# The share of Mo replaced by Nb needed for a given density of states near the Fermi level of TiMo7 (Cmmm)

For TiMo7 (Cmmm), the task is to find the share of Mo replaced by Nb at which the density of states near the Fermi level comes to 0.61 states/eV per atom, give or take 0.01 states/eV per atom. The runs were done with r2SCAN in VASP. Keep in mind that we can only run the calculations at 0, 3.57, 7.14 and 14.29 %, so the answer has to be one of those settings.

A first run at 3.57 % gives 0.55 states/eV per atom.
Too low so far. To see which way the value moves, a second run was made at 14.29 %, with the result 0.62 states/eV per atom.
That is within the tolerance, so the search stops here.